## Finding the thickness of a film with (001) faces that gives SiGeN2O (P2_1) the wanted band gap

I want to know at which thickness of a film with (001) faces the band gap of SiGeN2O (P2_1) comes to 2.863 eV, within 0.010 eV. To find out, I run revPBE calculations in GPAW. The crystal structures used here had already been relaxed with PBEsol. The settings at which I am able to carry out runs are 4.8, 9.6, 14.4 and 19.3 Å.

A run at 14.4 Å comes first, and it yields 2.837 eV.
That is too low, and a single run does not tell me which way to go, so I make a second run at 9.6 Å. It gives 2.762 eV.
The direction was wrong. On the other side, at 19.3 Å, the value is 2.864 eV.
This is within the tolerance, so the search ends here.